We searched 9 crystals that contain mercury for one with a minimum direct gap of 0.839 eV, within 0.030 eV. Each candidate was calculated in turn with LDA in FLEUR. The structures used here had been relaxed with r2SCAN.

The table lists the mean atomic mass of each candidate, which was already known.

```
candidate  structure  mean atomic mass (u)
Cd2HgF6        P-3m1                  59.9
Cs4HgP2         R-3m                 113.5
Mg4ZnHgO6      P-3m1                  38.3
La2NiHgO6        R-3                  63.3
MgHgS2           R3m                  72.3
K4HgP2          R-3m                  59.8
Li4HgP2         R-3m                  41.5
HgTe          P3_221                 164.1
In2HgTe4         I-4                 134.4
```

For crystals that contain mercury, earlier results show that the minimum direct gap is mostly smaller where the mean atomic mass is higher. The search made use of this.

The first calculation, for Cd2HgF6, gives 1.668 eV.

The value is too high. The next candidate, In2HgTe4, has a higher mean atomic mass of 134.4 u and gives 0.424 eV.

A straight line through the last two results puts the target at a mean atomic mass of about 109.5 u. Of the remaining candidates, Cs4HgP2 comes nearest (113.5 u). It gives 0.857 eV.

Its value matches 0.839 eV within the tolerance, so this crystal is the one we looked for.